For 12 crystals of space group Pm-3m, the task is to find one whose Debye temperature equals 247.55 K within 10.00 K, by calculating the Debye temperature of single candidates in SIESTA 5.4.2 with LDA.

For each candidate, the mean nearest-neighbour distance has been obtained in earlier calculations. These values are listed here.

| candidate | mean nearest-neighbour distance (Å) |
|---|---|
| Hf3TaC4 | 2.26 |
| Sc3AlN | 2.35 |
| Ba3SrF8 | 2.53 |
| Pb4Te3Se | 3.17 |
| Mg8Si3Ge | 2.73 |
| Sr3PbS4 | 2.96 |
| Pb4TeSe3 | 3.09 |
| Ge | 2.67 |
| BaSr3Cl8 | 2.98 |
| Zn3CdO4 | 2.18 |
| Na4H3I | 2.76 |
| Ba3MgO4 | 2.64 |

Earlier results for crystals of space group Pm-3m show that those with a larger mean nearest-neighbour distance mostly have a lower Debye temperature. This is used to guide the choice of candidates. The search begins with Pb4Te3Se, giving 196.53 K. Being below the target, the result points to a smaller mean nearest-neighbour distance. For Pb4TeSe3 (mean nearest-neighbour distance 3.09 Å), the calculation gave 204.48 K. Joining the last two results by a straight line, the target corresponds to a mean nearest-neighbour distance of approximately 2.66 Å. The calculation for Ge, the nearest remaining candidate at 2.67 Å, gave 251.74 K. This is within the tolerance of the target, so this crystal is the one sought, and the search was ended after three runs.